The aim is the thickness of a film with (100) faces that brings the electron affinity of Al2O3 (C2/m) to 2.50 eV, within 0.01 eV. Calculations with PBEsol in Quantum ESPRESSO 7.5 answer this. Calculations are available only at 5.7, 11.5, 17.2 and 22.9 Å.

At 5.7 Å, the first run yields 2.75 eV. The value from the first run, made at an extreme setting, exceeds the target. The search therefore moves to the settings on one side, starting with 17.2 Å, which gives 2.53 eV. Right direction, but not far enough. The next run, at 22.9 Å, gives 2.50 eV. The result matches the target of 2.50 eV within tolerance, and no further runs are needed.